Setting the biaxial strain in the (110) plane to hit a target strain normal to the plane for AlAgTe2 (I-42d)

The strain normal to the plane of AlAgTe2 (I-42d) should come to −0.696 %, within 0.100 %. I searched for the biaxial strain in the (110) plane that does this, using PBEsol in the unnamed code. The calculations can only be done at -1.6, -0.8, +0.8 and +1.6 %, so those are the values to pick from.

First I tried −1.6 %. The result was 1.547 %. The value is too high. From physics, a crystal that is stretched in a plane usually gets thinner across it. So the next run uses −0.8 %. The result is 0.759 %. A straight line through the last two runs reaches the target at about +0.68 %. The nearest available setting is +0.8 %. It gave −0.729 %. This lies within the tolerance of the target. The search took three runs.